### Mean nearest-neighbour distance of HfTaSe2S2 (single layer) as a function of share of Se replaced by Te

This experiment determines, with PBEsol in CP2K 2026.2, the share of Se replaced by Te at which HfTaSe2S2 (single layer) has a mean nearest-neighbour distance within 0.0040 Å of 2.5352 Å. The available settings are limited to 0, 25, 50, 75 and 100 %, and each run uses one of these.

The first run is made at 50 % and gives 2.5546 Å. The result lies above the target. A single run cannot indicate the direction of change, so a second is made at 25 %, returning 2.5362 Å. That lies within the tolerance, and no further runs are needed.